**Reaching a target mean nearest-neighbour distance in LaN (rock salt) through the share of La replaced by Y**

The task is to find the share of La replaced by Y that gives LaN (rock salt) a mean nearest-neighbour distance of 2.4510 Å within 0.0100 Å. Each run is a PET-OMat-S calculation in UPET. Only 0, 25, 50, 75 and 100 % are available as settings for the runs.

Starting at 25 %, the result is 2.6094 Å. Too high, and one result says nothing about the direction. The next run, at 50 %, gives 2.5556 Å. Drawing a straight line through the last two results gives roughly 99 %. The next run is at 100 %, the nearest available setting, and gives 2.4520 Å. That meets the target within the tolerance, and the search ends there.